# Finding the biaxial strain in the (0001) plane at which Hg3TeSeS (P3m1) reaches a target density

The task is set for Hg3TeSeS (P3m1). At which biaxial strain in the (0001) plane does its density come to 7.315 g/cm³, within 0.010 g/cm³? Calculations with PET-OMat-S in UPET 0.3.1 are used to answer this. Runs are possible only at -0.8, 0, +0.8 and +1.6 %.

At −0.8 %, a first value of 7.455 g/cm³ is obtained.

The present value is too high. The side to search is set by a known relation: stretching a crystal usually lowers its density. Accordingly +0.8 % is used. It yields 7.309 g/cm³.

This lies within the tolerance of the target. The search is finished after two runs.

The exact target, 7.315 g/cm³, is expected at about +0.734 % by interpolation between the runs.